## On the share of Zn replaced by Mg required for a given band gap of BaZnBO3F (P-6)

At which share of Zn replaced by Mg does the band gap of BaZnBO3F (P-6) come to 6.67 eV, within 0.03 eV? Calculations with r2SCAN0, carried out in VASP, are used to answer this. All calculations use crystal structures that had previously been relaxed with PBE. A run may be performed at each of the settings 0, 33.3, 66.7 and 100 %, but at no other setting.

A first run is made at 33.3 %. It gives 6.46 eV. The value is too low, but the direction in which to move is not yet known. A second run is therefore made at 66.7 %, giving 6.65 eV. The result agrees with the target of 6.67 eV within the tolerance, so the search is complete after two runs.